Which biaxial strain in the (001) plane gives Zr3HfO8 (P-4m2) the wanted mean nearest-neighbour distance

Question: at which biaxial strain in the (001) plane does the mean nearest-neighbour distance of Zr3HfO8 (P-4m2) reach 2.077 Å, within 0.001 Å? Answered by calculations with PBEsol in VASP. Settings that can be run are limited to 0, +0.5, +1 and +1.5 %.

Initial setting 0 %. Result: 2.072 Å.

With the value too low, +1 % is taken next, since stretching a crystal usually moves its atoms apart. Obtained: 2.081 Å.

A straight line through the last two runs reaches the target at about +0.56 %. Nearest available setting +0.5 %: 2.077 Å.

The target was 2.077 Å, and this result is within tolerance. Done.

For reference, the full sequence of runs is tabulated below.

```
strain (%)  mean nearest-neighbour distance (Å)
0                                         2.072
1                                         2.081
0.5                                       2.077
```